The task is to find which of 11 crystals that contain hafnium comes to an effective electron mass of 0.54 mₑ, allowing 0.04 mₑ. The candidates are calculated with GLLB-SC in GPAW 26.7.0, one at a time. A separate method, PBEsol, was used to relax the crystal structures before these calculations were made. The following table shows the minimum direct gap of the candidates, which is known from earlier calculations.

| candidate | minimum direct gap (eV) |
|---|---|
| HfSi4GeN8 (F-43m) | 4.866 |
| HfSnS4 (I-4) | 3.114 |
| HfSnN2 (Ima2) | 2.723 |
| HfTiO4 (Pmc2_1) | 5.348 |
| Sr2HfTiO6 (P4/mmm) | 4.847 |
| HfPtGe (half-Heusler) | 1.734 |
| CaHfAl2O6 (Imm2) | 7.159 |
| Hf3SnSe8 (P-4) | 2.729 |
| ZrHfO4 (P-4m2) | 7.513 |
| Hf2SiN4 (R3m) | 1.177 |
| Hf2GeN4 (Pm) | 2.789 |

Earlier results for crystals that contain hafnium show that those with a larger minimum direct gap mostly also have a larger effective electron mass. This was used to guide the choice of candidates.

1. For the first candidate, Sr2HfTiO6, the calculated effective electron mass is 0.89 mₑ.
2. The result lies above the target, so HfSnS4 is tried next, as its minimum direct gap is smaller (3.114 eV). It gives 0.62 mₑ.
3. A linear estimate points to a minimum direct gap of about 2.601 eV. Among the remaining crystals, HfSnN2 is closest (2.723 eV). For it, 0.53 mₑ is found.

Since this lies within the tolerance, this crystal is the one being searched for.